Which of 9 crystals of four elements has an effective hole mass of 2.155 mₑ, within 0.070 mₑ? The effective hole mass is calculated with PBEsol in VASP, one candidate at a time. From previous calculations, the band gap of each candidate is as follows.

| candidate | band gap (eV) |
|---|---|
| AlGa6As3P4 (R3m) | 0.967 |
| Na5YSe2S2 (P2_1) | 2.461 |
| Hf2ZnHgO6 (R-3) | 1.883 |
| K2Y2S3O (Pm) | 2.192 |
| K2YTe2F (Cmmm) | 0.917 |
| Zr2HfSiO8 (I-42m) | 4.014 |
| Sc4TeSeC2 (R3m) | 0.368 |
| LiTa2HO6 (R3) | 3.495 |
| AlGaIn2Te6 (P1) | 0.593 |

Within crystals of four elements, earlier results suggest that a larger band gap mostly means a larger effective hole mass. Candidates picked with that in mind. For Na5YSe2S2, taken first, the calculated effective hole mass is 1.832 mₑ. The value is too low, so the next pick has a larger band gap. LiTa2HO6, with 3.495 eV, gives 2.122 mₑ. This crystal meets the target of 2.155 mₑ. Search ended after two runs.